We look for the biaxial strain in the (0001) plane at which the volume per atom of CsNaCl2 (R-3m) reaches 33.0 Å³ within 0.1 Å³, and answer this with PBE calculations in VASP 6.6.1. Calculations are possible at -1.5, 0, +1.5 and +3 % and at no intermediate or further settings.

The first run, at 0 %, gives 32.4 Å³. The current result is too low. It is known that stretching a crystal usually gives it more volume. The search accordingly steps to +1.5 %, where the value becomes 33.0 Å³. With this value inside the tolerance, no further run is needed.